At which strain along [0001] under uniaxial stress does the transverse strain of ScNi6AsP3 (P-6m2) reach 0.8 %, within 0.1 %? Calculations with WC in SIESTA answer this. The available runs use -2.4, -1.2, +1.2 and +2.4 %, and nothing lies in between.

The search begins at -1.2 %, which gives 0.4 %.

At this point the value is too low. The next run uses -2.4 %, because a crystal that is stretched in one direction usually shrinks across it, and it gives 0.8 %. This meets the target of 0.8 % within the tolerance, after two runs in total.